My question here is which of 14 crystals of space group P-3m1 reaches a minimum direct gap of 1.31 eV, with a tolerance of 0.09 eV. I answered it by calculating candidates one after another with LDA in VASP. Earlier calculations provide the mean nearest-neighbour distance of every candidate, and I collect them here.

| candidate | mean nearest-neighbour distance (Å) |
|---|---|
| SrMg2N2 | 2.2486 |
| CaMg2N2 | 2.1860 |
| La2S3 | 2.8317 |
| SrMg2Sb2 | 2.9326 |
| GaIn2N3 | 2.2160 |
| LaLuSc2O6 | 2.0835 |
| CaMg2Bi2 | 2.9527 |
| SiGe2 | 2.4035 |
| SrMg2P2 | 2.6683 |
| SrMg2As2 | 2.7421 |
| GeBi4Te7 | 3.0430 |
| Lu2GaInO6 | 2.1101 |
| Al2TeSe | 2.5362 |
| AlGa2N3 | 2.0565 |

To choose among the candidates, I rely on a trend seen in earlier results for crystals of space group P-3m1: where the mean nearest-neighbour distance is larger, the minimum direct gap is mostly smaller. The first candidate is SrMg2N2, with a minimum direct gap of 2.03 eV. This is too high, so I turned to a crystal with a larger mean nearest-neighbour distance: Al2TeSe, whose mean nearest-neighbour distance is 2.5362 Å. It gives 1.28 eV. Al2TeSe meets the target of 1.31 eV with 1.28 eV, after two runs.